# Adjusting share of Sb replaced by Bi to reach a chosen lattice parameter b in SbAs (C2/m)

At which share of Sb replaced by Bi does the lattice parameter b of SbAs (C2/m) come to 4.1898 Å, within 0.0040 Å? Calculations with PBE, run in the unnamed plane-wave code, are used to settle this. The available settings are 0, 16.7, 66.7, 83.3 and 100 %, and runs at any other setting are not possible.

The search begins at 66.7 %, where the calculation gives 4.1745 Å. This is too low, and a single run does not show which way the setting should move, so a second run follows at 16.7 %. It gives 4.1312 Å. A straight line through the last two runs reaches the target at about 84 %. The nearest available setting is 83.3 %, which gives 4.1875 Å. With this, the target of 4.1898 Å is met within the tolerance, and no further runs are needed.